Matching a set density of states near the Fermi level across crystals of space group F-43m

Among 14 crystals of space group F-43m, one with a density of states near the Fermi level of 2.30 states/eV per atom is sought. The tolerance is 0.04 states/eV per atom. Calculations run one by one with VASP 6.6.1 and rSCAN. The structures used here come from an earlier relaxation with PBE. For each candidate, the mean atomic mass is known in advance:

```
candidate	mean atomic mass (u)
ScTaV4	71.6
ScTaMo4	101.6
ZrPd5	103.9
CuAgPtSn	121.3
TiTaNi4	77.3
ScPd5	96.2
CuAuPtSn	143.6
TiTaRu4	105.5
InCuPtSn	123.0
TiTaIr4	166.3
MgAu4Sn	155.1
CuPdPtSn	120.9
HfPd5	118.4
TiPd5	96.7
```

Among crystals of space group F-43m, a higher mean atomic mass mostly goes with a lower density of states near the Fermi level. This rule comes from earlier results. It is used to pick the next candidate. For MgAu4Sn, the first candidate, the density of states near the Fermi level is 0.29 states/eV per atom. The value is too low. The search moves to a lower mean atomic mass. For ScTaV4, with 71.6 u, the result is 2.28 states/eV per atom. The crystal matches the target within the tolerance. No further candidates are needed.